The effective hole mass of crystals of four elements: a targeted search

The aim is to find, among 13 crystals of four elements, a crystal whose effective hole mass is 4.00 mₑ to within 0.05 mₑ. Candidates were calculated one after another using r2SCAN in VASP. The table below gives, for each candidate, the minimum direct gap obtained in earlier calculations.

| candidate | structure | minimum direct gap (eV) |
|---|---|---|
| HfTiPb3O7 | I4mm | 2.10 |
| La2YSc3O9 | P3m1 | 3.59 |
| BaSr2Ti3O9 | P-3m1 | 2.47 |
| AlGa4BN6 | P3m1 | 2.88 |
| B5SbAs2P2 | Imm2 | 0.57 |
| Zr2HfPb3Se9 | P3m1 | 0.64 |
| Mg3CdTe2S2 | Cmm2 | 1.90 |
| MgSnTeSe | Ima2 | 0.53 |
| Na2AgSbBr6 | Fm-3m | 2.20 |
| Ti2SnPb3O9 | P4mm | 2.47 |
| Y2Sc2InN5 | C2/m | 1.61 |
| ZrHf2GeO8 | R3m | 2.80 |
| TiSi2GeO8 | Immm | 2.14 |

In earlier results for crystals of four elements, crystals with a larger minimum direct gap have mostly shown a larger effective hole mass. This observation is used to choose among the candidates.

Starting with TiSi2GeO8, the result is 1.47 mₑ.

To raise the result, a candidate with a larger minimum direct gap is needed. La2YSc3O9, at 3.59 eV, gives 3.97 mₑ.

This is the crystal that was looked for, and the search concludes after two runs.